Target: a strain normal to the plane of 0.6 % for MgZnCd2Te4 (I-4), within 0.1 %, reached by adjusting the biaxial strain in the (001) plane. Method: PBE, in VASP. Calculations are available only at the following settings: -1, -0.5, +0.5 and +1 %.

Run 1 is made at +1 %. It gives -1.2 %.

The value so far is too low. Since a crystal that is stretched in a plane usually gets thinner across it, the next run moves to +0.5 %, which gives -0.6 %.

A straight line through the last two runs reaches the target at about -0.50 %. The nearest available setting is -0.5 %, which gives 0.6 %.

This value satisfies the tolerance, so the protocol stops at this point.

The following table gathers the runs described so far, listed in the sequence in which they were performed.

\begin{tabular}{lr}
\hline
strain (\%) & normal strain (\%) \\
\hline
1 & -1.2 \\
0.5 & -0.6 \\
-0.5 & 0.6 \\
\hline
\end{tabular}